The task is to find the biaxial strain in the (001) plane at which the volume per atom of Sc3InN4 (Pm-3m) reaches 11.365 Å³, to within 0.020 Å³. Calculations with PBEsol in Quantum ESPRESSO are used to answer it. Calculations can only be run at the following settings: -1, 0, +1 and +2 %.

The first run, at 0 %, gives 11.517 Å³.

It is known that stretching a crystal usually gives it more volume. As the present value is too high, the next run uses -1 %, which returns 11.362 Å³. The target is met at -1 %, with 11.362 Å³. The search took two runs.